The task is to identify, from 10 crystals that contain lutetium, a crystal whose band gap equals 4.8 eV within 0.2 eV. I proceed candidate by candidate, calculating the band gap with HSE06 in the unnamed code.

The table below gives the mean nearest-neighbour distance for each candidate, as obtained in earlier calculations.

\begin{tabular}{lr}
\hline
candidate & mean nearest-neighbour distance (Å) \\
\hline
LuTe (WC type) & 3.056 \\
LaLu3Al4O12 (Im-3m) & 1.993 \\
Lu3N2 (R-3m) & 2.339 \\
LuScV2O8 (I-4m2) & 1.778 \\
Ba3Lu2O6 (I4/mmm) & 2.264 \\
LuScTa2O8 (I-4m2) & 1.893 \\
LaLuSe3 (Pnma) & 2.812 \\
La3LuAl4O12 (Im-3m) & 2.027 \\
Lu2AlSi2 (Immm) & 2.634 \\
LuSbO4 (I4\_1/a) & 1.955 \\
\hline
\end{tabular}

In earlier results for crystals that contain lutetium, the mean nearest-neighbour distance and the band gap have mostly moved in opposite directions, a larger mean nearest-neighbour distance going with a smaller band gap. I follow this trend in picking the next candidate.

A first calculation, for Ba3Lu2O6, gives 3.9 eV. This is too low, so I turned to a crystal with a smaller mean nearest-neighbour distance: La3LuAl4O12, whose mean nearest-neighbour distance is 2.027 Å. It gives 4.8 eV. This is the crystal I was looking for, so the search ends here, after two runs.